The aim is to find the biaxial strain in the (10-10) plane at which the volume per atom of Ni4Si3Ge (R3) equals 12.243 Å³ to within 0.030 Å³. Calculations were performed with PBE in SIESTA. The computed settings are restricted to -3, -1.5, 0, +1.5 and +3 %.

The search starts at 0 %, with a result of 12.078 Å³. It is known that stretching a crystal usually gives it more volume. As the value so far is too low, the next run used +3 % and yielded 12.460 Å³. The last two results, connected by a straight line, meet the target at about +1.3 %. At +1.5 %, the closest available setting, the result is 12.260 Å³. This is within the tolerance, and the search ends after three runs.